Which of the crystals with the rock-salt structure has the desired Fermi velocity?

Among 8 crystals with the rock-salt structure, I looked for one with a Fermi velocity of 8.934 ×10⁵ m/s (within 0.200 ×10⁵ m/s), calculating candidates one by one with PBE in CP2K.

From earlier calculations, the mean nearest-neighbour distance is already available for all candidates:

```
candidate,mean nearest-neighbour distance (Å)
PdSb,2.80
CuS,2.45
ZrAs,2.74
CoSi,2.33
AlAs,2.66
WP,2.48
GaAs,2.70
AlP,2.54
```

The choice of the next candidate is guided by earlier results for crystals with the rock-salt structure, in which a larger mean nearest-neighbour distance mostly coincided with a higher Fermi velocity.

1. For the first candidate, WP, the Fermi velocity comes out as 5.317 ×10⁵ m/s.
2. That is too low, so the next candidate should have a larger mean nearest-neighbour distance: PdSb, at 2.80 Å. It gave 10.259 ×10⁵ m/s.
3. Draw a straight line through the last two points. It reaches the target at a mean nearest-neighbour distance of roughly 2.71 Å. GaAs, at 2.70 Å, is the closest match left. It gives 9.378 ×10⁵ m/s.
4. A linear estimate from the last two points places the target near a mean nearest-neighbour distance of 2.65 Å. The closest remaining candidate is AlAs, at 2.66 Å, which yielded 7.467 ×10⁵ m/s.

After four runs, the search has not found a suitable crystal. The results and the guiding rule place the wanted mean nearest-neighbour distance between 2.66 Å and 2.70 Å, yet no candidate left to try lies in that interval. The nearest value came from GaAs, with 9.378 ×10⁵ m/s.